The task is to find the biaxial strain in the (001) plane at which Ga3AlN4 (Pm) has a mean nearest-neighbour distance of 1.926 Å, within 0.001 Å. The runs use PBE in VASP 6.6.1. The set of possible settings is fixed. It consists of -3, -2, -1 and 0 %.

First run: 0 %, giving 1.935 Å. Because stretching a crystal usually moves its atoms apart and the current value is too high, the next setting to try is -1 %. This yields 1.926 Å. The target was 1.926 Å. This result is within the tolerance, so the search ends.